For YTaO4 (P2/c), the biaxial strain in the (100) plane is to be found at which the strain normal to the plane equals 1.8 % within 0.2 %. Runs are made with MACE-MPA-0 in MACE 0.3.16. Runs are limited to the following settings: -3, -1.5, +1.5 and +3 %.

The search is begun at +3 %, where -1.9 % is found.

The current value being too low, the next setting is taken on the side indicated by the fact that a crystal that is stretched in a plane usually gets thinner across it. At -1.5 %, 1.0 % is found.

A straight line through the last two runs reaches the target at about -2.7 %. The nearest available setting, -3 %, gives 1.9 %.

The result agrees with the target, 1.8 %, to within the tolerance. The search is therefore stopped.

All runs are summarised in the following table, in chronological order.

```
strain (%)  normal strain (%)
3                        -1.9
-1.5                      1.0
-3                        1.9
```